Target: a density of 5.150 g/cm³ ± 0.004 g/cm³ for Ti2AlCu (P4/mmm). The setting varied is biaxial strain in the (001) plane, and each run is an r2SCAN calculation in VASP 6.6.1. The available settings are limited to -1, -0.5, 0, +0.5 and +1 %.

The first run, at +0.5 %, gives 5.112 g/cm³. The value so far is too low. Since stretching a crystal usually lowers its density, the next run used -0.5 %, which gave 5.151 g/cm³. As this is close enough to the target of 5.150 g/cm³, no further runs were needed.